This search covers 11 crystals of space group Pm-3. The goal is a Young's modulus of 213.5 GPa, within 6.0 GPa. Each candidate is calculated in turn with PET-MAD-S 1.6 in UPET. The table below lists the volume per atom of each candidate. These values come from earlier calculations.

```
candidate,volume per atom (Å³)
Nb6AlAu,17.67
RhIrMo6,15.26
Ti6AuIr,16.15
PtIrMo6,15.41
AlGaMo6,15.15
Nb6InPb,19.04
Al7Mo,15.70
AlIrMo6,15.21
Ta7Ir,17.46
MgNb6In,18.76
IrW7,15.84
```

Among crystals of space group Pm-3, a larger volume per atom usually goes with a lower Young's modulus. The search uses this to pick the next candidate.

The first crystal tried is Al7Mo, with a Young's modulus of 160.1 GPa.

The value is too low. The next crystal, AlIrMo6, has a smaller volume per atom of 15.21 Å³. The result is 292.7 GPa.

The last two results, joined by a straight line, suggest a volume per atom of about 15.50 Å³. PtIrMo6 is nearest among those left, at 15.41 Å³. It gives 200.5 GPa.

This is too low. So a crystal with a smaller volume per atom is next: RhIrMo6, with 15.26 Å³. It gives 211.5 GPa.

This crystal is the one that was searched for.